# Finding the pressure that gives In2TeSe (P4/mmm) the wanted volume per atom

We want the pressure at which In2TeSe (P4/mmm) has a volume per atom of 22.671 Å³, within 0.100 Å³. The calculations for this are done with PBEsol in Quantum ESPRESSO 7.5. One practical point before we go on: calculations can be done only at 0, 1.5, 3 and 6 GPa.

The calculation at 0 GPa comes first and gives 25.014 Å³. The value so far is too high. Since pressure lowers the volume per atom, the next run uses 1.5 GPa, and it gives 24.262 Å³. Following a straight line through the last two runs, the target should be at about 4.7 GPa. So we try 6 GPa, the nearest available setting, and get 22.660 Å³. This falls within the tolerance, so the search is finished.